Which of 13 crystals that contain chlorine has a band gap of 2.06 eV, within 0.20 eV? We answer this by calculating candidates one by one with LDA in GPAW 26.7.0. For each candidate the formation energy is already known from earlier calculations. These values are collected below.

| candidate | formation energy (eV/atom) |
|---|---|
| Cs2ICl (R-3m) | -1.99 |
| Rb3ICl2 (P-6m2) | -1.97 |
| Tl2TeCl6 (Fm-3m) | -0.96 |
| Cs2SnCl6 (Fm-3m) | -1.76 |
| KTlTeCl6 (P4/nmm) | -1.21 |
| RbKCl2 (P4/mmm) | -2.12 |
| Cu2Ag2PCl (P4mm) | 0.02 |
| Pb4ICl7 (Pm) | -1.28 |
| TaClF3 (cubic perovskite) | -2.42 |
| CsTlCl3 (Fm-3m) | -1.49 |
| SrClF (P4/nmm) | -3.53 |
| Ag2Cl3 (R-3c) | -0.54 |
| Mg2PCl (P-6m2) | -1.04 |

Earlier results for crystals that contain chlorine show that those with a higher formation energy mostly have a smaller band gap. This guides the choice of the next candidate. The first candidate is Cs2ICl, and its band gap comes out as 3.84 eV. This is too high, so we turn to a crystal with a higher formation energy: KTlTeCl6, with -1.21 eV/atom. It gives 2.12 eV. It matches the target of 2.06 eV, and the search stops with this crystal.